We seek the biaxial strain in the (10-10) plane at which the band gap of InAlN2 (P3m1) reaches 0.99 eV within 0.01 eV, using calculations with PBE in CP2K. Computations were restricted to -3.6, -2.4, -1.2 and 0 %.

Starting at 0 %, the result is 0.89 eV. With the first run at an end of the range and its value too low, the remaining candidates all lie on one side. -1.2 % comes next and yields 0.94 eV. A linear estimate from the last two runs puts the target at about -2.4 %. The nearest setting available is -2.4 %, which gives 0.97 eV. From a straight line through the last two results, the target lies at about -3.2 %. We run at -3.6 %, the nearest setting available, and obtain 0.99 eV. This is within tolerance of the target, and the search ends.